## Using the thickness of a film with (001) faces to reach a given mean nearest-neighbour distance for MgS (rock salt)

Using GPAW 26.7.0 with PBE, we search for the thickness of a film with (001) faces at which the mean nearest-neighbour distance of MgS (rock salt) equals 2.5662 Å within 0.0008 Å. The set of available settings is limited to 7.8, 10.4, 12.9 and 15.5 Å.

We start at 15.5 Å, which gives 2.5781 Å. At the extreme setting the value is too high. With no setting further out to try, the search has to continue on the opposite side, and 10.4 Å is the next candidate. Its result is 2.5663 Å. This result is close enough to the target, so no further runs are needed.